Pressure required for a given lattice parameter c of AlIn2SbAs2 (P3m1)

This search looks for the pressure that gives AlIn2SbAs2 (P3m1) a lattice parameter c of 10.631 Å, allowing 0.008 Å. All runs are done in UPET with PET-MAD-S 1.6. The available settings are restricted to 0, 1, 2 and 3 GPa.

Run 1 is made at 0 GPa. Result: 10.689 Å. The current value is too high. Since pressure usually shortens the lattice parameters, the next run moves to 1 GPa, which gives 10.635 Å. That lies within the tolerance, so no further run is needed. Total: two runs.